Which of 9 crystals that contain oxygen has a volume per atom of 10.10 Å³, to within 0.40 Å³? To answer this, the volume per atom is calculated for one candidate at a time, with PBE+D4 in VASP. The mean atomic mass is already known for every candidate and is listed in the table below.

| candidate | mean atomic mass (u) |
|---|---|
| BaTiO3 (P4mm) | 47 |
| AgO (CsCl type) | 62 |
| Al2O3 (P-6m2) | 20 |
| FeO (rock salt) | 36 |
| Fe2O3 (R-3c) | 32 |
| CsMgBiO3 (R3m) | 69 |
| Hf2Pd2Se2Br2O3 (P6mm) | 85 |
| SnO (P4/nmm) | 67 |
| HfO2 (fluorite) | 70 |

The choice is guided by earlier results for crystals that contain oxygen, in which those with a higher mean atomic mass mostly have a larger volume per atom as well.

The first candidate is Hf2Pd2Se2Br2O3, whose volume per atom comes out as 20.72 Å³.

That is too high, so the next candidate is a crystal with a lower mean atomic mass: FeO, whose mean atomic mass is 36 u. It gives 9.84 Å³.

FeO meets the target with 9.84 Å³, after two runs.